Calculations with PBE0@PBE in GPAW are used to find a suitable share of P replaced by Sb for Na3P (I4/mmm). The target is a band gap of 1.910 eV. The tolerance is 0.010 eV. The crystal structures were relaxed beforehand with PBEsol. Calculations are restricted to the settings 0, 33.3, 66.7 and 100 %.

A first calculation is made at 100 %. It returns 1.631 eV. With 66.7 %, the second run gives 1.648 eV. It is chosen because the first run, made at the end of the range, gave a value that is too low. Only one side of the range was left to search. The direction was right, but the step was too small. A run at 33.3 %, further along, follows. The result is 1.757 eV. The last step went in the right direction but not far enough. The next run goes further, to 0 %. It gives 1.911 eV. The target of 1.910 eV is reached within the tolerance. The search stops after four runs.